### Selecting a crystal by maximum zone-centre phonon frequency without LO shift from among crystals that contain nickel

This workflow searches 13 crystals that contain nickel for a maximum zone-centre phonon frequency without LO shift of 249 cm⁻¹, accepting results within 8 cm⁻¹. Each candidate is calculated in turn with PBEsol in GPAW. The mean nearest-neighbour distance of each candidate is known from earlier calculations and is listed below.

```
candidate,structure,mean nearest-neighbour distance (Å)
AlCoNiRu,F-43m,2.4918
MnNi3,Cu3Au type,2.4811
NiCu2Ru,P4/mmm,2.5110
Ga2NiPt,P4/mmm,2.5559
ZrNiSn,half-Heusler,2.6256
NiAg,R-3m,2.6614
ZnNiSn2,P-3m1,2.5515
LaNi2Ge2,I4/mmm,2.5345
MnNiF4,Cmmm,2.0222
CoNiSi4,P4/mmm,2.3068
NiSiAs,half-Heusler,2.4383
Ni2OsSi,Heusler,2.4764
NiCuAgSn,F-43m,2.6683
```

The search draws on a trend seen in earlier results for crystals that contain nickel, where a larger mean nearest-neighbour distance mostly comes with a lower maximum zone-centre phonon frequency without LO shift. For the first candidate, AlCoNiRu, the result is 348 cm⁻¹. The result lies above the target. We therefore move to a larger mean nearest-neighbour distance and try NiCuAgSn (2.6683 Å), which gives 189 cm⁻¹. A straight line through the last two results puts the target at a mean nearest-neighbour distance of about 2.6017 Å. Of the remaining candidates, ZrNiSn comes closest (2.6256 Å), and it gives 233 cm⁻¹. Since the value is too low, Ga2NiPt is tried next because of its smaller mean nearest-neighbour distance of 2.5559 Å. Its result is 227 cm⁻¹. The result for Ga2NiPt moved away from the target, contrary to the rule of thumb, so the mean nearest-neighbour distance does not determine the outcome on its own. The search continues. Since the value is too low, NiCu2Ru is tried next because of its smaller mean nearest-neighbour distance of 2.5110 Å. Its result is 267 cm⁻¹. Linear estimate for the mean nearest-neighbour distance at the target: about 2.5312 Å. Nearest remaining candidate: LaNi2Ge2, at 2.5345 Å, giving 245 cm⁻¹. That matches the target within the tolerance, and the search stops.